Solution: choosing among crystals that contain tungsten by elastic constant C44

Out of 13 crystals that contain tungsten, we want the one with an elastic constant C44 of 187.06 GPa, within 6.00 GPa. Calculations use PET-OMAD-S in UPET and treat one candidate at a time. From earlier calculations we have the following values of formation energy for the candidates.

| candidate | structure | formation energy (eV/atom) |
|---|---|---|
| RuWMo2 | Heusler | 0.17 |
| W3MoSi5Ge3 | P4mm | -0.32 |
| Ta3W2C5 | I4/mmm | -0.32 |
| TaW2 | I4/mmm | -0.09 |
| ZrTaW2N4 | R-3m | -0.75 |
| Ta2WMoN4 | P3m1 | -0.90 |
| TaW4CN4 | P-6m2 | -0.53 |
| TaNb2WGe4 | R3m | 0.11 |
| HfTi3WC5 | R3m | -0.76 |
| PtWMo2 | P4/mmm | -0.07 |
| NbWMo2 | Heusler | -0.09 |
| Ti2AlW | P4_2/mmc | -0.17 |
| TiTaW2 | P4/mmm | 0.00 |

What we know from crystals that contain tungsten is that a higher formation energy tends to come with a lower elastic constant C44. The choice of candidates follows from this.

Starting with W3MoSi5Ge3, we find an elastic constant C44 of 152.56 GPa.

With the value too low, the next choice is TaW4CN4, which has a lower formation energy of -0.53 eV/atom and gives 139.91 GPa.

This is a step in the wrong direction: TaW4CN4 moved away from the target even though the formation energy suggested otherwise. We carry on. With the value too low, the next choice is HfTi3WC5, which has a lower formation energy of -0.76 eV/atom and gives 191.16 GPa.

We have found the crystal we were looking for, after three runs.